We want to find the pressure at which the lattice parameter a of NbO2 (I4_1/amd) reaches 4.0091 Å, within 0.0020 Å. To answer this, we run calculations with PBE in Quantum ESPRESSO. We can only run the calculations at 0, 3, 6 and 9 GPa.

We begin with a run at 3 GPa, which gives 4.0223 Å. The current value is too high, and pressure usually shortens the lattice parameters. The next setting is therefore 6 GPa. It returns 4.0087 Å.

Since the value is within the tolerance, the search ends. By interpolation between the runs, the value of exactly 4.0091 Å corresponds to about 5.91 GPa.